This brief looks for the biaxial strain in the (0001) plane at which SiGeSn2 (R3m) has a mean nearest-neighbour distance of 2.6239 Å, to within 0.0010 Å. The calculations use PBEsol and are run with SIESTA 5.4.2. For reference, the available settings are 0, +1.2, +2.4 and +3.6 %, and no others.

At +3.6 %, the first calculation yields 2.6486 Å. It is known that stretching a crystal usually moves its atoms apart. With the current value too high, the next setting to try is +1.2 %, which yields 2.6365 Å. The value moved toward the target but did not reach it. Going further, to 0 %, gives 2.6245 Å. The result meets the target within the tolerance, which ends the search after three runs.